We look for a formation energy of -0.2472 eV/atom, within 0.0300 eV/atom, among 11 crystals of space group P1, calculating one candidate at a time with PBEsol in VASP. The table below lists the volume per atom of every candidate, taken from earlier calculations.

```
candidate,volume per atom (Å³)
Al4Cu4Te3SeS4,21.52
AlAgTeS,24.92
Si3GeAs4O2,20.05
Ga5InAs2P4,21.70
Si3SnSe4S4,25.07
Li4SiGeS6,19.53
Al4In2WO12,10.27
Ga4In2SbAs3P2,24.40
TeSe5,25.30
Ta3Nb3P2N4,12.40
ZnGa2CdCu2S6,19.43
```

In earlier results for crystals of space group P1, the formation energy mostly rises with the volume per atom, so a larger volume per atom points to a higher formation energy. This guides our choice. The calculation for ZnGa2CdCu2S6, the first candidate, gives -0.6231 eV/atom. The result is below the target, so we move to a larger volume per atom. The crystal Ga5InAs2P4, at 21.70 Å³, gives -0.3282 eV/atom. That is too low, so the next crystal should have a larger volume per atom: Ga4In2SbAs3P2, with 24.40 Å³. It gives -0.2465 eV/atom. This crystal meets the target within the tolerance, and the search ends after three runs.